# Finding the strain along [1-100] under uniaxial stress at which K2CaC2O6 (R-3m) reaches a given band gap

Aim: find the strain along [1-100] under uniaxial stress at which K2CaC2O6 (R-3m) has a band gap of 4.29 eV (tolerance 0.01 eV). Method: PBEsol+D3, run in SIESTA. Calculations are limited to the settings 0, +1.5, +3 and +4.5 %.

Run 1, at 0 %, gives 4.33 eV.
An end setting was used first and its value is too high. Only one side is left to search, and +3 % comes next, with 4.25 eV.
From a linear estimate the target lies at about +1.5 %. The run at +1.5 %, as near as is available, gives 4.29 eV.
Inside the tolerance, so search finished. Total: three runs.